## Which of the crystals that contain oxygen has the maximum zone-centre phonon frequency without LO shift we want

Which of these 12 crystals that contain oxygen has a maximum zone-centre phonon frequency without LO shift of 938.49 cm⁻¹, within 9.00 cm⁻¹? We'll check them one by one, using MACE-MPA-0+D3(BJ) in MACE 0.3.16. Earlier calculations gave the mean nearest-neighbour distance for every candidate. The table lists them.

```
candidate	structure	mean nearest-neighbour distance (Å)
LaY2ScO6	Cm	2.1957
CaTiO3	cubic perovskite	2.0917
CsCdAs3O6	R3	1.9301
SiGeSn2O8	C2	1.7469
ZrAl2PbO6	R32	1.9860
YTi2AgO6	I-42m	2.0555
MgZnCdO3	Cm	2.0130
TiSn2Pb3O9	Pm	2.0737
BaSc2SnO6	R32	2.0630
La5AlO9	P3m1	2.3045
NbBiO4	P-4m2	2.1801
Y2SnPbO6	R32	2.1161
```

Earlier results on crystals that contain oxygen tell us something. Mean nearest-neighbour distances and maximum zone-centre phonon frequencies without LO shift mostly move in opposite directions there. A larger mean nearest-neighbour distance points to a lower maximum zone-centre phonon frequency without LO shift. That guides the search. We start with LaY2ScO6. Its maximum zone-centre phonon frequency without LO shift comes out at 586.46 cm⁻¹. The value is too low, so we move to a smaller mean nearest-neighbour distance. We take SiGeSn2O8 (1.7469 Å) and get 937.25 cm⁻¹. Good. This is the crystal we wanted.